For NaF (rock salt), we want an effective hole mass of 2.295 mₑ (within 0.005 mₑ) and ask which biaxial strain in the (001) plane gives it. Calculations with PBEsol in Elk 10.4.9 were used to find out. Only the settings -1.6, -0.8, 0, +0.8 and +1.6 % were possible for the runs.

The run at 0 % comes out at 2.343 mₑ. The result is too high. With only one point the direction is unclear, so we checked −0.8 % as well: 2.320 mₑ. From a straight line through the last two runs we expect the target at about −1.67 %. The nearest setting is −1.6 %, giving 2.297 mₑ. This is close enough to 2.295 mₑ, and we are done after three runs.